Calculations with PET-OMat-S in UPET 0.3.1 were used to find the share of Mo replaced by W at which the density of TaMoN2 (P-6) came to 14.46 g/cm³, to within 0.20 g/cm³. Runs were available for 0, 33.3, 66.7 and 100 %, and only for these.

The search began at 33.3 %, which gave 12.39 g/cm³.
The first value fell short of the target, and a second run at 0 % was needed to find the direction. It gave 11.33 g/cm³.
Taking a straight line through the previous two runs, the target lay at about 98 %. 100 % was the nearest setting available and gave 14.50 g/cm³.
This lay close enough to 14.46 g/cm³, and the search was ended after three runs.